Searching crystals of space group P4/mmm for a chosen maximum zone-centre phonon frequency without LO shift

The aim is to find, among 10 crystals of space group P4/mmm, a crystal with a maximum zone-centre phonon frequency without LO shift of 236.09 cm⁻¹, allowing 10.00 cm⁻¹. Calculations with PW91 in VASP 6.6.1 are done for one candidate after another.

Earlier calculations give the mean nearest-neighbour distance of each candidate, as listed in the following table.

| candidate | mean nearest-neighbour distance (Å) |
|---|---|
| Al2CuRu | 2.589 |
| Ti2CuRu | 2.664 |
| Nb2CuRu | 2.748 |
| Be2PtRu | 2.423 |
| TaRu | 2.762 |
| RuMo | 2.751 |
| ScInN2 | 2.301 |
| NbRu | 2.768 |
| ScAlN2 | 2.165 |
| RuW | 2.756 |

Earlier results for crystals of space group P4/mmm show that those with a larger mean nearest-neighbour distance mostly have a lower maximum zone-centre phonon frequency without LO shift. This trend guides the choice among the candidates. We begin with Be2PtRu, for which the calculation gives 471.01 cm⁻¹. Being above the target, this result leads us to Nb2CuRu, which has a larger mean nearest-neighbour distance of 2.748 Å. The calculation returns 205.89 cm⁻¹. This is too low, so a crystal with a smaller mean nearest-neighbour distance is chosen next: Ti2CuRu, with a mean nearest-neighbour distance of 2.664 Å. It gives 305.67 cm⁻¹. The search can be summarised briefly. Its guiding rule and the values found so far indicate a mean nearest-neighbour distance between 2.664 Å and 2.748 Å for the wanted crystal. No candidate left to try has a value in that window, and so the search concludes without a result. Across the three runs, the value nearest the mark was 205.89 cm⁻¹, obtained for Nb2CuRu.